For SiGe (zinc blende), where does the electron affinity hit 3.55 eV, to within 0.04 eV, as we vary the thickness of a hydrogen-capped film with (110) faces? We find out with PBE in VASP. The starting point is a set of structures relaxed with PBEsol, a different method from the one behind these results. What we have to work with is a fixed set of settings, namely 3.9, 9.8, 15.7 and 21.5 Å.

We start at 21.5 Å, which gives 3.66 eV.
The first run lay at the limit of the available settings, and its value is too high. Of the settings left, 15.7 Å is taken next. The result is 3.57 eV.
This lands close enough to 3.55 eV, so we are done after two runs.